Which of 11 films with (110) faces has an ionisation energy of 5.6 eV, within 0.1 eV? To find out, I calculated the ionisation energy for one candidate at a time. I used PBE in GPAW. For each candidate, the mean nearest-neighbour distance is already known from earlier work. The table shows these values.

| candidate | crystal structure | film | mean nearest-neighbour distance (Å) |
|---|---|---|---|
| CdS(110) | zinc blende | 6.2 Å | 2.502 |
| BN(110) | zinc blende | 12.8 Å | 1.537 |
| Na2ClF(110) | P4/mmm | 10.6 Å | 2.478 |
| BaS(110) | rock salt | 9.1 Å | 3.043 |
| BaSe(110) | rock salt | 9.4 Å | 3.175 |
| NaC(110) | I4_1/acd | 9.6 Å | 1.900 |
| InAs(110) | zinc blende | 6.5 Å | 2.664 |
| K6BrCl5(110) | P2/m | 7.9 Å | 2.960 |
| GaCuSe2(110) | I-42d | 4.0 Å | 2.373 |
| CsRbI2(110) | – | 11 Å, Rb at the surface | 3.700 |
| In2SbP(110) | – | 9 Å, P at the surface | 2.672 |

Earlier results for films with (110) faces show a trend. Those with a larger mean nearest-neighbour distance mostly have a lower ionisation energy. We use this to guide the choice.

First, CsRbI2(110) is calculated. The result is 5.3 eV.

The result falls short of the target. The next crystal needs a smaller mean nearest-neighbour distance. BaSe(110) fits this with 3.175 Å. Its result is 4.0 eV.

The result for BaSe(110) moved away from the target, against the rule of thumb. So the mean nearest-neighbour distance is not all that counts. The search continues. Since the value is too low, the search moves to a smaller mean nearest-neighbour distance. The next candidate is GaCuSe2(110), with 2.373 Å. It gives 5.6 eV.

This crystal meets the target. No further candidates need to be checked.